## Finding the strain along [100] under uniaxial stress that gives MnFe3 (C2/m) its target density

For MnFe3 (C2/m), we are looking for the strain along [100] under uniaxial stress that gives a density of 9.461 g/cm³ within 0.006 g/cm³. Each run is an LDA calculation in CP2K. Runs are only possible at -0.75, 0, +0.75 and +1.5 %.

At −0.75 %, the starting point, the result is 9.501 g/cm³. Our current value is too high, and stretching a crystal usually lowers its density. That tells us which side to search, so the next setting was 0 %, giving 9.460 g/cm³. With that inside the tolerance, we can stop. The search used two runs altogether. Between the runs, the value would hit exactly 9.461 g/cm³ at roughly −0.018 %, going by interpolation.